Calculations with PBEsol in GPAW 26.7.0 are used to find, among 9 crystals of space group R32, one whose density of states near the Fermi level equals 0.543 states/eV per atom within 0.020 states/eV per atom. One candidate is calculated at a time. The geometries used here were obtained from an earlier relaxation with PBE.

The following table gives the known mean atomic mass for all candidates.

```
candidate,mean atomic mass (u)
Ni3S2,48.04
Fe4S3O3,36.76
Zn5Sn,74.27
CaRu2SnO6,45.69
Zn5Pb,89.02
CaHfRu2O6,51.67
Ni3Se2,66.80
Mg5Ge,32.36
Zn5Sb,74.78
```

Earlier results for crystals of space group R32 show that those with a higher mean atomic mass mostly have a lower density of states near the Fermi level. This guides the choice of the next candidate. Calculated first, Ni3S2 has a density of states near the Fermi level of 0.413 states/eV per atom. This result is too low. A crystal with a lower mean atomic mass is therefore next. This is Fe4S3O3, with a mean atomic mass of 36.76 u. It gives 0.863 states/eV per atom. The straight line through the two most recent results reaches the target at a mean atomic mass of about 44.78 u. CaRu2SnO6, whose mean atomic mass of 45.69 u is nearest, yields 0.742 states/eV per atom. The search closes here without a result. According to the results collected and the rule used to guide the search, a crystal meeting the aim would have a mean atomic mass from 45.69 u to 48.04 u, and no untried candidate lies in this range. The closest approach, 0.413 states/eV per atom, belongs to Ni3S2.